# SiGe5N8 (F-43m): biaxial strain in the (001) plane required for a given band gap

This search determined the biaxial strain in the (001) plane at which the band gap of SiGe5N8 (F-43m) equalled 1.80 eV within 0.01 eV, using PBE+D3(BJ) in GPAW 26.7.0. The crystal structures had been relaxed beforehand with PBEsol. The runs were restricted to the following settings: -3, -2, -1 and 0 %.

The run at 0 % came first and gave 2.02 eV.

The value from the first run was too high, and that run had already used a setting at the limit of the range. This left settings on one side only. The run with −2 % gave 1.88 eV.

A straight line through the last two runs reached the target at about −3.1 %. The nearest available setting, −3 %, gave 1.80 eV.

The result lay within the tolerance around the target of 1.80 eV, so no further run was made.

The runs were entered in the following table in the order in which they were performed.

```
strain (%)	band gap (eV)
0	2.02
-2	1.88
-3	1.80
```